We seek, among 12 point defects in crystals that contain molybdenum, one with a change in volume per atom of 1.460 % (tolerance 0.200 %). Candidates are calculated one by one with PBE+D3(BJ) in the unnamed code.

From earlier calculations, the distances to the site's neighbours of the candidates are as follows.

\begin{tabular}{lrrr}
\hline
candidate & crystal structure & defect & mean distance to neighbours (Å) \\
\hline
VMoTeS3 & P3m1 & In-doped, cell of 24 atoms & 2.4800 \\
TaMoSe4 & P-6m2 & I-doped, cell of 24 atoms & 2.7372 \\
WMoSe4 & P-6m2 & As-doped, cell of 24 atoms & 2.5282 \\
Mo4TeSe4S3 & Cm & As-doped, cell of 24 atoms & 2.5094 \\
NbWMo2S8 & P-6m2 & In-doped, cell of 48 atoms & 2.5478 \\
TaMo3S8 & P-6m2 & Re-doped, cell of 36 atoms & 2.3885 \\
VMoS4 & P-6m2 & Te-doped, cell of 24 atoms & 2.6988 \\
ReWMo2Se8 & Imm2 & 6.25\% P & 2.4278 \\
Mo2Te3Se & P3m1 & Br-doped, cell of 24 atoms & 2.6282 \\
Mo4Se3S5 & P3m1 & 20\% As & 2.6020 \\
W2MoS6 & Cm & Nb-doped, cell of 36 atoms & 2.4429 \\
WMoTe4 & P2\_1/m & 12.5\% P & 2.4810 \\
\hline
\end{tabular}

In earlier results for point defects in crystals that contain molybdenum, the distance to the site's neighbours and change in volume per atom mostly rise together, a larger distance to the site's neighbours going with a larger change in volume per atom. This shapes the choice.

We begin with In-doped VMoTeS3, which gives 2.431 %. The value is too high. Moving to a smaller distance to the site's neighbours, ReWMo2Se8 with 6.25% P (2.4278 Å) gives −2.146 %. Since the value falls short of the target, we choose a larger distance to the site's neighbours: Nb-doped W2MoS6 (2.4429 Å), which gives −0.217 %. Result: no crystal found. On the evidence so far and the rule behind the search, the distance to the site's neighbours of the crystal sought is expected to lie between 2.4429 Å and 2.4800 Å. The remaining candidates all fall outside this range. For reference, the closest value was 2.431 %, obtained for In-doped VMoTeS3.